Calculations with SevenNet-l3i5 in SevenNet are made one candidate at a time to find which of 8 crystals of three elements has an elastic constant C12 of 103.3 GPa, within 5.0 GPa.

Values of mean nearest-neighbour distance for all candidates are available from previous calculations:

| candidate | structure | mean nearest-neighbour distance (Å) |
|---|---|---|
| YInN2 | R-3m | 2.390 |
| Sc5AlN6 | P31m | 2.055 |
| Cd4SeS3 | P3m1 | 2.588 |
| Zn5Te4Se | I-4m2 | 2.627 |
| NaLiSe2 | P6_3/mmc | 2.718 |
| TiVO4 | P-42_1m | 1.950 |
| Sc2GaN3 | I4/mmm | 2.146 |
| CdPbSe2 | R-3m | 2.945 |

As a guide, earlier data on crystals of three elements show that the elastic constant C12 is mostly lower for those whose mean nearest-neighbour distance is larger. The first candidate is Zn5Te4Se, with a calculated elastic constant C12 of 23.5 GPa. With the result too low, the search turns to a smaller mean nearest-neighbour distance. Sc2GaN3, with 2.146 Å, gives 85.0 GPa. The linear estimate from the last two results is a mean nearest-neighbour distance of about 2.003 Å. Sc5AlN6, with 2.055 Å, is the nearest remaining candidate. Its result is 145.3 GPa. The search ends without a match. From the results so far and the rule that guided the search, the wanted crystal should have a mean nearest-neighbour distance between 2.055 Å and 2.146 Å, but none of the untried candidates lies in that interval. The closest result was that of Sc2GaN3, at 85.0 GPa.